The defect formation energy of point defects in crystals that contain tantalum and a search for a chosen value

I tried to identify which of 10 point defects in crystals that contain tantalum has a defect formation energy matching 3.72 eV within 0.30 eV. For this I ran PBE calculations in VASP, one candidate at a time. From earlier calculations, I already knew the maximum shift of a host atom of each candidate. These values are listed here:

| candidate | crystal structure | defect | max. shift of a host atom (Å) |
|---|---|---|---|
| TaSiC2 | P3m1 | Si-on-Ta antisite (site 3 of 3), cell of 36 atoms | 0.43 |
| TaNb2N3 | P-6m2 | Ta vacancy, cell of 23 atoms | 0.11 |
| Hf2TaC3 | I4/mmm | Ta vacancy, cell of 29 atoms | 0.16 |
| TaInO4 | P2/c | O vacancy (next to 1 Ta), cell of 23 atoms | 0.61 |
| TaNbC2 | R-3m | Ta vacancy, cell of 27 atoms | 0.12 |
| Ta2W | P4/mmm | W-on-Ta antisite (next to 8 Ta), cell of 24 atoms | 0.03 |
| TaAl6Cu2Mo2 | Cm | Cu-on-Al antisite (next to 5 Al, 3 Cu, 2 Mo and 2 Ta), cell of 33 atoms | 0.20 |
| Ta | bcc | Ta interstitial, cell of 33 atoms | 0.60 |
| LuYTa2O8 | P2 | Ta vacancy (site 2 of 2), cell of 23 atoms | 0.98 |
| TaSi3C4 | P3m1 | C-on-Si antisite (site 1 of 3), cell of 32 atoms | 0.23 |

Among point defects in crystals that contain tantalum, a larger maximum shift of a host atom mostly goes with a higher defect formation energy, according to earlier results. This helped me decide which candidate to try. The first candidate I calculated was the Ta vacancy in TaNbC2, and its defect formation energy came out as 4.04 eV. Because the result was too high, I looked for a smaller maximum shift of a host atom and chose the Ta vacancy in TaNb2N3 at 0.11 Å. I got 3.61 eV. This crystal matches the target of 3.72 eV within the tolerance, which ended my search.